Target: a formation energy of -2.1945 eV/atom, within 0.1000 eV/atom, among 12 crystals of three elements. Calculations run one candidate at a time, with r2SCAN in the unnamed code.

Earlier calculations give the volume per atom of every candidate:

```
candidate,volume per atom (Å³)
Ca2CdO3 (P-3m1),13.475
Zn2SiO4 (I-42d),11.313
Cs4TlCl5 (I4),41.055
Al2NiCu5 (Pn-3m),11.865
Zr2AlSb3 (P-4m2),22.724
CuPt4Ir (I422),15.241
Ta3WSi8 (C2),14.595
AlBiO3 (cubic perovskite),10.607
ZrTi3Si8 (Cm),14.889
Be3CdO4 (I-42m),8.725
HfTiN2 (R3m),13.308
TaAlO4 (Pbcn),10.009
```

Guide for the choice: in earlier results for crystals of three elements, volume per atom and formation energy mostly rise together, a larger volume per atom with a higher formation energy. The search begins with Cs4TlCl5, whose formation energy is -2.0285 eV/atom. The value lies above the target. A smaller volume per atom is called for, and Zr2AlSb3, at 22.724 Å³, gives -0.6516 eV/atom. For Zr2AlSb3 the value moved away from the target, against the rule of thumb. The volume per atom alone does not decide, and the search continues. Since the value is too high, AlBiO3 is tried next for its smaller volume per atom of 10.607 Å³. It gives -2.1905 eV/atom. This is the crystal sought, and the search ends.